Dependence of the uniaxial stress of WO3 (P6/mmm) on strain along [11-20] under uniaxial stress

The aim was to find the strain along [11-20] under uniaxial stress that brings the uniaxial stress of WO3 (P6/mmm) to -1.6 GPa, within 0.3 GPa. The calculations used MACE-MPA-0 in MACE 0.3.16. Runs can be performed at -1, -0.5, +0.5 and +1 %, and at no other setting.

A first calculation at -1 % yielded -3.1 GPa. So far the result is too low. It is known that more stretching needs more tensile stress. The search therefore moves to +0.5 %. There the value is 1.5 GPa.

A straight line through the last two runs reaches the target at about -0.51 %. The nearest available setting is -0.5 %, which gave -1.6 GPa. This meets the tolerance. In total, the search required three runs.

The table that follows reports each run in the order of calculation.

\begin{tabular}{lr}
\hline
strain (\%) & uniaxial stress (GPa) \\
\hline
-1 & -3.1 \\
0.5 & 1.5 \\
-0.5 & -1.6 \\
\hline
\end{tabular}